### Finding a crystal with a set maximum gap near the Fermi level among bromine-doped crystals

Using PBEsol in the unnamed code, we calculate the maximum gap near the Fermi level of 11 bromine-doped crystals one by one until a value of 2.00 eV, within 0.09 eV, turns up.

The candidates and their distance to the site's neighbours, as found in earlier calculations, are these:

| candidate | crystal structure | defect | mean distance to neighbours (Å) |
|---|---|---|---|
| TiO2 | I4_1/amd | Br-doped, cell of 30 atoms | 2.4612 |
| In2TeSe | – | Br-doped, sheet, cell of 36 atoms | 2.8259 |
| Ag5PS4Cl2 | Amm2 | Br-doped, cell of 36 atoms | 2.6774 |
| BaScCuSe3 | Cmcm | Br-doped, cell of 36 atoms | 2.7726 |
| CdCuAgSiS4 | I-4 | Br-doped, cell of 32 atoms | 2.7948 |
| Cd4Te3S | Pmm2 | Br-doped, cell of 32 atoms | 2.9080 |
| Sn2SeS3 | R-3m | Br-doped, cell of 24 atoms | 2.8751 |
| Mg2SeS | C2/m | Br-doped, −2.4% biaxial strain in the (11-20) plane, cell of 36 atoms | 2.7887 |
| BaZrO3 | cubic perovskite | Br-doped, cell of 40 atoms | 2.5132 |
| Ga2CdS4 | I-4 | Br-doped, cell of 35 atoms | 2.6477 |
| ZnI2 | – | Br-doped, sheet, cell of 36 atoms | 2.4333 |

Earlier results for bromine-doped crystals show that those with a larger distance to the site's neighbours mostly have a smaller maximum gap near the Fermi level. We use this to guide the choice.

The first candidate is Br-doped BaScCuSe3, with a maximum gap near the Fermi level of 0.66 eV. Because the result is too low, Br-doped BaZrO3 is calculated next. Its distance to the site's neighbours of 2.5132 Å is smaller, and it yields 3.05 eV. Drawing a straight line through the two latest results gives a distance to the site's neighbours of about 2.6272 Å. We take Br-doped Ga2CdS4, at 2.6477 Å the closest of those left, and get 2.01 eV. That matches the target within the tolerance. This crystal is the one we were looking for.